This section describes a search among 10 crystals of space group P3m1 that contain iridium for one whose net spin moment per atom equals 0.217 μB, within 0.040 μB. Each candidate is calculated individually with PBEsol in VASP.

Earlier calculations provide the volume per atom for every candidate, as summarised in the following table.

| candidate | volume per atom (Å³) |
|---|---|
| CoIr | 12.5 |
| NiCuIr | 12.2 |
| Co3Ir | 11.6 |
| Co2RhIr | 12.3 |
| Co2NiIr | 11.6 |
| Co2Cu2PtIr | 12.4 |
| CoIrMo2 | 13.9 |
| Ni2CuIr3 | 12.7 |
| NiIr | 12.5 |
| Al3CoIr4 | 13.5 |

Earlier results for crystals of space group P3m1 that contain iridium show that those with a larger volume per atom mostly have a smaller net spin moment per atom. This relation is used to guide the choice of candidates.

The first candidate is CoIrMo2, whose net spin moment per atom comes out as 0.151 μB.

Being below the target, this result points to a crystal with a smaller volume per atom. Al3CoIr4, whose volume per atom is 13.5 Å³, gives 0.119 μB.

The calculation for Al3CoIr4 moves the result away from the target. Since this contradicts the rule of thumb, the volume per atom cannot be the only relevant factor. The search proceeds with the remaining candidates. Since the result falls short of the target, the next candidate should have a smaller volume per atom. Ni2CuIr3, at 12.7 Å³, is selected and yields 0.242 μB.

This is the crystal that was sought, and the search concludes here.